Which of 9 crystals that contain platinum has a minimum direct gap of 1.08 eV, within 0.02 eV? We calculate the minimum direct gap one candidate at a time with PBE in CP2K. All structures had previously been relaxed with PBE+D3(BJ), a different method from the one used for the properties. The mean atomic mass is already known for every candidate and is listed in the table below.

```
candidate   structure  mean atomic mass (u)
PtSn2S6         P-3m1                 69.43
PtSnSe2S2        P2/m                 89.31
PtSn2Se4S2         Cm                 90.28
Hf4PtSe2S8         Cm                 88.23
PtSnS4           P2/m                 73.67
HfPtSe2S2        P3m1                 99.27
ZrPtSe2S2        P2/m                 84.73
PtSnSe2S2          Pm                 89.31
ZrPtSe2S2          Pm                 84.73
```

Earlier results for crystals that contain platinum show that those with a higher mean atomic mass mostly have a smaller minimum direct gap, and this guided the choice of candidates.

1. The search starts with PtSnSe2S2 (P2/m), for which the minimum direct gap is 0.57 eV.
2. With the result too low, the search moves to PtSnS4, whose mean atomic mass of 73.67 u is lower, and obtains 1.05 eV.
3. Following a linear estimate of about 72.69 u for the mean atomic mass, we choose PtSn2S6, the closest remaining candidate at 69.43 u, and obtain 1.49 eV.

Taken together, the results so far and the rule that guided the search place the wanted crystal at a mean atomic mass between 69.43 u and 73.67 u, yet none of the candidates still untried falls in that interval. The closest result came from PtSnS4, at 1.05 eV, and the search ends here after three runs.